The task is to find the biaxial strain in the (0001) plane that gives Zn4TeSe2S (P3m1) a density of 5.170 g/cm³, to within 0.010 g/cm³. The runs use PET-OMAD-S in UPET 0.3.1. Calculations are available only at the following settings: -2, -1, 0, +1 and +2 %.

Starting at 0 %, the run gives 5.244 g/cm³. The value so far is too high. Since stretching a crystal usually lowers its density, the next run moves to +1 %, which gives 5.172 g/cm³. With this value inside the tolerance, no further runs are needed.